## Search among crystals of space group P31m for a given formation energy

Goal: find which of 12 crystals of space group P31m has a formation energy of -0.280 eV/atom, within 0.050 eV/atom. The formation energy is calculated for one candidate at a time with PBEsol in CP2K 2026.2.

For guidance, the known mean atomic mass of all candidates:

| candidate | mean atomic mass (u) |
|---|---|
| YSc3Al3In2N9 | 36.69 |
| Cr3Ag2TeSe5S | 77.19 |
| Zn3Hg3TeSe3S2 | 102.21 |
| Sr3Al6In2CdSb3 | 75.47 |
| ScAl2In3N6 | 43.95 |
| Y2Sc3Al3InN9 | 35.25 |
| TaVCN | 64.48 |
| Ga5InAs6 | 76.08 |
| Ga5InN6 | 45.62 |
| TaWCN | 97.70 |
| SiGe6Sn5 | 88.12 |
| HfSn5C6 | 70.34 |

In crystals of space group P31m, mean atomic mass is a useful guide, since earlier results mostly pair a higher mean atomic mass with a higher formation energy.

1. The first candidate is Y2Sc3Al3InN9. Its formation energy comes out as -1.481 eV/atom.
2. That is below the target, so the next candidate should have a higher mean atomic mass: SiGe6Sn5, whose mean atomic mass is 88.12 u. It gives 0.079 eV/atom.
3. The last two results give a linear estimate of about 75.95 u for the mean atomic mass. Among the remaining crystals Ga5InAs6 is closest, at 76.08 u. It gives -0.256 eV/atom.

Close enough to -0.280 eV/atom, so this crystal is the one looked for.